We want the biaxial strain in the (0001) plane at which Mn3Ga2InNi6 (P-3m1) has an in-plane stress of 3.59 GPa, to within 0.70 GPa. To find it we run MACE-MPA-0 in MACE at several settings. Only -2.4, -1.2, +1.2 and +2.4 % are available as settings for a run.

At -1.2 % the result is -3.62 GPa. Our last value was too low, and since more stretching needs more tensile stress, we know where to look next. The run at +2.4 % gives 6.73 GPa.

Drawing a straight line through the last two points puts the target near +1.3 %. So we go to +1.2 %, which gives 3.50 GPa. That meets the target of 3.59 GPa within the tolerance, so no further runs are needed.

Below is the full list of runs, in the same order as they were made.

| strain (%) | in-plane stress (GPa) |
|---|---|
| -1.2 | -3.62 |
| 2.4 | 6.73 |
| 1.2 | 3.50 |